This search looks for the biaxial strain in the (100) plane that gives Si2GeN4 (Pm) a mean nearest-neighbour distance of 1.738 Å, within 0.001 Å. All runs use PET-OMat-S+D3(BJ) in UPET. Calculations can be done for -2.4, -1.6, -0.8 and 0 % and for no other settings.

Run 1, at 0 %: 1.748 Å. Stretching a crystal usually moves its atoms apart. The value so far is too high. So -0.8 % is tried next. It gives 1.744 Å.

Right direction, too short a step. Next: -2.4 %. Result: 1.733 Å. The last two points on a straight line give about -1.67 % for the target. The run goes to -1.6 %, the nearest option, and gives 1.739 Å. This is within the tolerance. The search ends here.